**Screening crystals of space group R-3m by their minimum direct gap**

Which of 10 crystals of space group R-3m has a minimum direct gap of 2.5 eV, within 0.2 eV? To find out, we calculate the minimum direct gap with HSE06@PBE in GPAW, one candidate at a time. Before these calculations, the structures had been relaxed with another method, r2SCAN.

Here are the candidates with their mean atomic mass, which is known in advance.

```
candidate  mean atomic mass (u)
MgS2                      29.48
MgZnSe2                   61.91
K2CaC2O6                  21.66
K2MgC2O6                  20.23
BaMgC2O6                  28.17
Ba2TeS                   108.58
LaTlSe2                  125.31
TlBiTe2                  167.14
K2SrC2O6                  25.98
NaSbF4                    36.79
```

To choose among the candidates, we relied on a trend seen in earlier results for crystals of space group R-3m: a higher mean atomic mass mostly goes with a smaller minimum direct gap.

The calculation for K2CaC2O6, the first candidate, gives 6.5 eV.

That lies above the target, so we move to Ba2TeS, which has a higher mean atomic mass of 108.58 u. The calculation gives 2.7 eV.

With this result the crystal meets the requirement, and the search stops.